Using r2SCAN+rVV10 in the unnamed code, we calculate the bulk modulus of candidates from a set of 11 crystals that contain gallium, one at a time, until one lies within 2.00 GPa of 92.04 GPa.

From earlier calculations we already know the mean nearest-neighbour distance of every candidate. The values are collected here:

\begin{tabular}{lrr}
\hline
candidate & structure & mean nearest-neighbour distance (Å) \\
\hline
GaInAs2 & P-4m2 & 2.51 \\
GaAlAs2 & P-4m2 & 2.45 \\
Al2GaAs3 & Cmc2\_1 & 2.45 \\
Ga2In3P5 & I-4m2 & 2.44 \\
GaAlP2 & P-4m2 & 2.36 \\
GaInS2 & P6\_3mc & 2.43 \\
Ga2Te2S & Cc & 2.43 \\
GaIn3Se3S & Pm & 2.52 \\
GaInAs2 & R3m & 2.49 \\
GaAlSb2 & P-4m2 & 2.65 \\
GaAlN2 & P-4m2 & 1.90 \\
\hline
\end{tabular}

Earlier results for crystals that contain gallium show that those with a larger mean nearest-neighbour distance mostly have a lower bulk modulus. We use this to guide the choice.

Our first candidate, Al2GaAs3, gives a bulk modulus of 76.64 GPa. Since the result is too low, the next candidate should have a smaller mean nearest-neighbour distance. We take GaAlP2 (2.36 Å) and get 91.01 GPa. This is the crystal we were looking for, so the search stops here.